**Screening crystals of three elements for a given minimum direct gap**

Using VASP 6.6.1 with mBJ, we calculate the minimum direct gap of 12 crystals of three elements one at a time until one comes within 0.200 eV of 5.543 eV. The crystal structures had been relaxed beforehand with PBEsol.

Each candidate's mean atomic mass is known in advance, as the following table shows.

```
candidate,structure,mean atomic mass (u)
Mg2Zn3O5,R3m,32.5
AlInS3,C2/m,47.6
Mg2TeS,P3m1,52.1
Al3AsP2,P3m1,36.3
AlGa3O6,R3,33.2
MgZn3O4,P3m1,35.6
Al4As3P,Amm2,45.5
AlHO2,Pnnm,15.0
CdHgS2,P-4m2,94.3
MgZnO2,Pm,30.4
Au2BiS3,P2_1/c,116.5
Ga3As2P,P3m1,65.0
```

Earlier work on crystals of three elements suggests a helpful rule for them: where the mean atomic mass is higher, the minimum direct gap is mostly smaller. This guides the choice.

First up is CdHgS2, which gives 1.558 eV.

The value falls short, so we move to AlGa3O6, with a lower mean atomic mass of 33.2 u, and obtain 5.535 eV.

This is the crystal we were looking for, so the search stops here.